Searching crystals of space group Cm that contain antimony for a target band gap

We want to find, among 14 crystals of space group Cm that contain antimony, one with a band gap of 0.346 eV give or take 0.040 eV. Each candidate is calculated in turn using VASP 6.6.1 with r2SCAN. Each candidate's formation energy is known from previous calculations and is listed below.

| candidate | formation energy (eV/atom) |
|---|---|
| Al2GaInSb2P2 | −0.31 |
| Sr2MgCd3Bi2Sb2 | −0.64 |
| Ga6Sb5P | −0.23 |
| Al2Ga6In4Sb9As3 | −0.27 |
| Ga6Sb5N | −0.07 |
| Ga6Sb5As | −0.24 |
| Al5GaSb2As4 | −0.47 |
| GaSb4As5 | −0.05 |
| Ge2Sb2Te5 | −0.04 |
| Al2Ga3Sb4As | −0.28 |
| In4SbPN2 | 0.10 |
| Al5InSb5As | −0.29 |
| Sn2Sb2Te3S2 | −0.18 |
| LaAl2GaSb4 | −0.36 |

The search draws on a trend seen in earlier results for crystals of space group Cm that contain antimony: a higher formation energy mostly comes with a smaller band gap.

1. We start with Al2Ga6In4Sb9As3, which gives 0.174 eV.
2. That is too low, so we move to a crystal with a lower formation energy: Al2GaInSb2P2, at −0.31 eV/atom. It gives 0.343 eV.

The result lies within the tolerance, which makes this crystal the answer.